The workflow varies the biaxial strain in its plane for Zr4Se3S5 (single layer). It stops when the calculated minimum direct gap is within 0.020 eV of 0.723 eV. All runs use LDA in GPAW. The crystal structures were relaxed beforehand with PBEsol. Only the settings 0, +0.8, +1.6 and +3.2 % are available for runs.

A first calculation is made at 0 %. It returns 0.635 eV. An extreme setting was used first. Its result is too low. This leaves the settings on one side only. The workflow selects +0.8 % from them and obtains 0.732 eV. The result matches the target of 0.723 eV within the tolerance. No further runs are needed.